At which biaxial strain in the (001) plane does the in-plane stress of LaRh2As2 (P4/nmm) come to 1.26 GPa, within 0.20 GPa? To answer this, r2SCAN calculations are run in VASP at several settings. No run can be made at settings other than -1.5, -0.75, +0.75 and +1.5 %.

The search starts at +1.5 %, where the result is 2.27 GPa.

So far the value is too high. It is known that more stretching needs more tensile stress, and this points to +0.75 % as the next setting. The run there returns 1.23 GPa.

The target of 1.26 GPa is reached at +0.75 %, where the result is 1.23 GPa.